## Locating a crystal with a given density among crystals of space group I4mm that contain nitrogen

The task is to find, among 11 crystals of space group I4mm that contain nitrogen, one with a density of 9.00 g/cm³ within 0.20 g/cm³. Candidates are calculated one after another using PET-OMat-S in UPET. The following table gives the known mean atomic mass for each candidate.

| candidate | mean atomic mass (u) |
|---|---|
| Ti7C3N4 | 30.5 |
| Hf2NbCN2 | 81.7 |
| Zr3Hf4C3N4 | 77.1 |
| HfTiCrN3 | 53.4 |
| Ti2NbCN2 | 38.1 |
| HfNbCrN3 | 60.9 |
| Ti2CrC2N | 31.0 |
| Zr2NbCN2 | 52.6 |
| HfTiSnN3 | 64.5 |
| ZrHfTiN3 | 59.9 |
| TiTaNb5N7 | 56.5 |

Among crystals of space group I4mm that contain nitrogen, a higher mean atomic mass has mostly gone with a higher density in earlier results. This helps us decide which candidate to try.

Our first candidate, HfNbCrN3, gives 9.44 g/cm³. This is too high, so the next candidate should have a lower mean atomic mass: TiTaNb5N7, with 56.5 u. It gives 8.67 g/cm³. The last two results, joined by a straight line, point to a mean atomic mass near 58.4 u. We therefore try ZrHfTiN3 (59.9 u), the nearest remaining candidate, and obtain 8.82 g/cm³. The target of 9.00 g/cm³ is met within the tolerance, so this is the crystal we wanted.